Calculations with B3LYP in VASP are used, one candidate at a time, to find which of 11 crystals of three elements reaches a minimum direct gap of 4.53 eV, allowing 0.20 eV. Before these calculations, each structure was relaxed with PBE. The following table lists the candidates with the mean atomic mass of each, taken as known.

| candidate | mean atomic mass (u) |
|---|---|
| ScInO3 (R3c) | 42 |
| SiGeSn (Cm) | 73 |
| AlIn5P6 (P3m1) | 66 |
| In2Si2O7 (C2/m) | 36 |
| TiGeO4 (Cmmm) | 31 |
| In3As2P (P3m1) | 88 |
| SrTiO3 (P6_3/mmc) | 37 |
| ScNbO4 (P-4m2) | 34 |
| ZrTi3O8 (P1) | 30 |
| NbAlO4 (P-4m2) | 31 |
| Al2GaN3 (Cmc2_1) | 28 |

The choice is guided by earlier results for crystals of three elements, in which the minimum direct gap mostly falls as the mean atomic mass rises. Starting with Al2GaN3, the calculation gives 5.09 eV. That is too high, so a crystal with a higher mean atomic mass is chosen next: In2Si2O7, whose mean atomic mass is 36 u. It gives 4.76 eV. A straight line through the last two results puts the target at a mean atomic mass of about 42 u. Of the candidates left, ScInO3 comes nearest, at 42 u, and gives 4.53 eV. The result lies within the allowed deviation from the target, and this crystal ends the search.